# A target density among crystals of three elements

Which of 9 crystals of three elements reaches a density of 3.9 g/cm³, within 0.1 g/cm³? PBE+D3 calculations in SIESTA test one candidate at a time.

Each candidate's mean atomic mass is known beforehand and listed below.

```
candidate  structure  mean atomic mass (u)
Mg2SiO4        P-3m1                    20
RbNaO2          Pmmn                    35
InCuO2      P6_3/mmc                    53
KBiO2           R-3m                    70
Mg2SiO4         Pbam                    20
LaAlO3          Imma                    43
MgZn3Te4       P-43m                    91
Zn3CdP8         C222                    46
Na3LiI4        Pm-3m                    73
```

The choice is guided by earlier results for crystals of three elements: a higher mean atomic mass has mostly come with a higher density.

1. Starting with InCuO2, the calculated density is 6.2 g/cm³.
2. This is too high. The next candidate should have a lower mean atomic mass. Mg2SiO4 (P-3m1), at 20 u, gives 3.1 g/cm³.
3. The linear estimate from the last two results is a mean atomic mass of about 29 u. The closest remaining candidate is RbNaO2, at 35 u: 3.3 g/cm³.
4. To go up, the next choice is Zn3CdP8, whose mean atomic mass of 46 u is higher. It gives 3.9 g/cm³.

The result meets the target of 3.9 g/cm³, which ends the search with this crystal.